Which thickness of a film with (100) faces brings the net spin moment per atom of CoCu (C2/m) to 0.905 μB, give or take 0.004 μB? The calculations below, done with PBE in GPAW, settle it. Runs were only possible at 4.1, 8.2, 12.3 and 16.5 Å, so the answer is limited to those points.

At 8.2 Å, the first calculation comes out at 0.857 μB.

Since the value is too low and a single point gives no direction, I tried 4.1 Å next, which gives 0.902 μB.

That is within tolerance of the target, so the search stops here.